I looked for one of 10 crystals of space group P-3m1 with a formation energy of -0.6541 eV/atom within 0.0700 eV/atom, calculating the candidates one by one with PBE in VASP. The mean atomic mass of every candidate is already known and is listed below.

| candidate | mean atomic mass (u) |
|---|---|
| LiZnSn2 | 77 |
| CoPt2Si6 | 69 |
| AlGa3Cu4O8 | 39 |
| K3Cr2CuO8 | 29 |
| LuYAl2O6 | 41 |
| NaLiSn4O6 | 50 |
| Al2SnPbO6 | 48 |
| BaNa2S2 | 49 |
| Mg2CdAg3 | 81 |
| LiAgGe2B2 | 47 |

I chose candidates with one trend in mind: in earlier results for crystals of space group P-3m1, those with a higher mean atomic mass tend to have a higher formation energy. For K3Cr2CuO8, the first candidate, the formation energy came out as -1.8169 eV/atom. The value falls short, which calls for a higher mean atomic mass. NaLiSn4O6, with 50 u, gave -1.2932 eV/atom. A linear estimate from the last two points suggests a mean atomic mass of roughly 76 u. The closest remaining candidate is LiZnSn2 at 77 u, which gave -0.0802 eV/atom. Drawing a straight line through the two latest results gives about 64 u for the mean atomic mass. CoPt2Si6, at 69 u, is the nearest of the remaining crystals, and its result was -0.4496 eV/atom. I've come to the end of the search without finding a match. Going by the results so far and the rule we've been searching by, the crystal we want should have a mean atomic mass between 50 u and 69 u, but none of the candidates I haven't yet tried falls in that range. Over four runs in all, the nearest I got was CoPt2Si6, at -0.4496 eV/atom.